### Progress on adjusting biaxial strain in the (110) plane to bring the electron mean free path at 300 K of CoSi2 (fluorite) to a target value

The question for CoSi2 (fluorite) is at which biaxial strain in the (110) plane its electron mean free path at 300 K reaches 9.75 nm, within 0.10 nm. We answer it with r2SCAN calculations in the unnamed code. Only the settings 0, +1, +2 and +3 % are available for runs.

At +1 %, the starting point, the result is 10.63 nm.

This is too high. A single run says nothing about which way the value moves, so we tried 0 % as well and got 11.11 nm.

A linear estimate from the two most recent runs gives about +2.8 %. The nearest available setting is +3 %, which yields 8.41 nm.

Since the results at +1 % and +3 % bracket the target, we chose +2 %, which lies between them, and obtained 9.81 nm.

That meets the target of 9.75 nm within the tolerance, which ends the search after four runs.

Interpolated between the calculated points, the value 9.75 nm is reached at roughly +2.04 %.